The volume per atom of Li2HfF6 (P-31m) as a function of pressure: locating a target value

We look for the pressure that brings the volume per atom of Li2HfF6 (P-31m) to 10.17 Å³, allowing a tolerance of 0.06 Å³. The calculations use PBEsol in the unnamed code. Calculations are available only at 0, 3, 6 and 9 GPa, so the answer has to be one of these settings.

The first run, at 0 GPa, gives 10.99 Å³. 3 GPa is the next choice: the value is too high, and pressure lowers the volume per atom. It yields 10.52 Å³. Fitting a straight line to the last two runs puts the target at about 5.2 GPa. We take 6 GPa, as close as we can get, and find 10.15 Å³. The result is therefore acceptable and no further runs are needed.